Which of 12 crystals of space group P6_3/mmc has a maximum zone-centre phonon frequency without LO shift of 261.43 cm⁻¹, within 20.00 cm⁻¹? We calculate the maximum zone-centre phonon frequency without LO shift for one candidate at a time, using PBEsol in the unnamed plane-wave code.

For each candidate, the bulk modulus is already known from earlier calculations. The table shows these values.

```
candidate	bulk modulus (GPa)
Nb2Al3Ni	168
Si	94
SrIrAs	90
V2AlN	191
CdWN2	208
MnPtGe	152
Ti3GaN2	196
BaTiO3	155
Al2Re	138
Ti3InN2	180
MgHfSi	107
Nb3Al3C5	233
```

The choice was guided by earlier results for crystals of space group P6_3/mmc. In that group, those with a higher bulk modulus mostly have a higher maximum zone-centre phonon frequency without LO shift.

1. For V2AlN, the first candidate, we get 630.68 cm⁻¹.
2. Since the result is too high, we look for a lower bulk modulus. MgHfSi has 107 GPa. Its result is 399.63 cm⁻¹.
3. The value is too high, so the next crystal needs a lower bulk modulus. We try SrIrAs (90 GPa) and get 247.64 cm⁻¹.

It meets the target within the tolerance. The search needed three runs to find this crystal.